Using PBE in GPAW 26.7.0, we calculate the minimum direct gap of 13 crystals of space group Cc one by one until one reaches 1.2 eV within 0.1 eV.

From earlier calculations, the mean nearest-neighbour distance of each candidate is known:

| candidate | mean nearest-neighbour distance (Å) |
|---|---|
| GaCuAsCl | 2.352 |
| TiSiN2O | 1.726 |
| Ga2Te3 | 2.636 |
| SiO2 | 1.632 |
| GeTe4C | 2.340 |
| SiSnN2O | 1.753 |
| Ge2CSO | 1.929 |
| GeSeS | 2.306 |
| Hf2SiN4 | 1.890 |
| SiGeSnS6 | 2.220 |
| NaHgAsS3 | 2.411 |
| GeSe4C | 2.123 |
| AgHgAsS3 | 2.374 |

Among crystals of space group Cc, a larger mean nearest-neighbour distance mostly goes with a smaller minimum direct gap, according to earlier results. The search uses this to pick the next candidate.

Hf2SiN4 comes first and gives 2.4 eV.

The result exceeds the target. We therefore pick GeSe4C, whose mean nearest-neighbour distance is larger at 2.123 Å, and obtain 1.2 eV.

It is the crystal the search is after, so no further candidate is checked.